We searched for the biaxial strain in the (0001) plane at which LiPt2Sn (P6_3/mmc) had a density of 12.06 g/cm³, allowing a deviation of 0.01 g/cm³. All runs used r2SCAN in VASP. We could only run calculations at -0.75, 0, +0.75 and +1.5 %, so we limited the search to these settings.

The first run, at 0 %, gave 12.14 g/cm³. At this point the value was too high. We knew that stretching a crystal usually lowers its density, so we chose +1.5 % as the next setting, on the side that this pointed to. It gave 11.98 g/cm³. A linear estimate from the last two runs put the target near +0.75 %. We used +0.75 %, the closest setting we could take, and obtained 12.06 g/cm³. This was within the tolerance, so the search stopped here.